Finding the pressure that gives FeCo (Cmmm) the wanted volume per atom

At what pressure does FeCo (Cmmm) reach a volume per atom of 11.038 Å³, within 0.020 Å³? To find out, I run calculations with PET-OMat-S in UPET 0.3.1. For reference, the settings that can be run are 0, 2, 4, 6 and 8 GPa. Values in between cannot be computed directly.

The first run, at 0 GPa, gives 11.392 Å³. The value so far is too high. Since pressure lowers the volume per atom, the next run moves to 4 GPa, which gives 11.145 Å³. From the last two runs, a linear estimate gives 5.7 GPa. The closest setting available is 6 GPa, and it gives 11.028 Å³. With this result inside the tolerance, the search is complete after three runs.